**Tuning the maximum zone-centre phonon frequency without LO shift of TiH2 (I4/mmm) by adjusting the biaxial strain in the (110) plane**

The question here is at which biaxial strain in the (110) plane the maximum zone-centre phonon frequency without LO shift of TiH2 (I4/mmm) reaches 1386 cm⁻¹, within 1 cm⁻¹. We answer it with PBEsol calculations in VASP 6.6.1. The available settings for this search are -1, -0.5, 0, +0.5 and +1 %, so the answer has to be taken from these alone.

A first calculation at 0 % gives a value of 1375 cm⁻¹.
That result is too low. To see which direction raises it, a second run is made at -0.5 %, giving 1381 cm⁻¹.
Drawing a straight line through the two most recent points gives roughly -0.92 % for the target. The closest setting we can use is -1 %, and it yields 1386 cm⁻¹.
The result is close enough to the target of 1386 cm⁻¹, and the search stops after three runs.